Locating a target mean nearest-neighbour distance for Zr3HfSe8 (P-43m) by scanning the pressure

Using ABINIT 10.8.3 at the PBEsol level, we search for the pressure that brings the mean nearest-neighbour distance of Zr3HfSe8 (P-43m) to 2.650 Å within 0.001 Å. Runs are available at 0, 0.5, 1 and 2 GPa and at no intermediate values.

We start at 0 GPa and obtain 2.657 Å. At this stage the result is too high. It is known that pressure usually brings the atoms closer together. The search therefore moves to 0.5 GPa, which yields 2.654 Å. Following a straight line through the latest pair of runs points to roughly 1.17 GPa. The calculation at 1 GPa returns 2.650 Å. This value is within the tolerance, and the search stops here after three runs.

All runs described above are listed below in the order in which they were performed.

```
pressure (GPa)  mean nearest-neighbour distance (Å)
0                                             2.657
0.5                                           2.654
1                                             2.650
```